This search looks among 10 crystals that contain aluminium for one with a minimum direct gap of 4.6 eV, within 0.2 eV. Candidates are calculated one by one with LDA in VASP. Relaxation of the structures was done earlier, with PBE.

The table below gives the mean atomic mass of each candidate, which is already known.

| candidate | structure | mean atomic mass (u) |
|---|---|---|
| Al2AsP | R3m | 40 |
| ScAlSi2O7 | C2 | 22 |
| ScAlN2 | R-3m | 25 |
| Al2SiGeO7 | Cm | 24 |
| KAlMo2O8 | P-3m1 | 32 |
| YAl3O6 | C2/m | 27 |
| Al2InP3 | P3m1 | 44 |
| AlBAs2 | R3m | 47 |
| AlCuS2 | I-42d | 39 |
| Al2Ga2InAs5 | Cm | 68 |

Earlier results for crystals that contain aluminium show a trend. Those with a higher mean atomic mass mostly have a smaller minimum direct gap. We use this to guide the choice. First, Al2AsP is calculated. The result is 2.0 eV. The result is below the target. The next choice is ScAlSi2O7, with a lower mean atomic mass of 22 u. It gives 4.5 eV. This matches the target of 4.6 eV. The search stops with this crystal.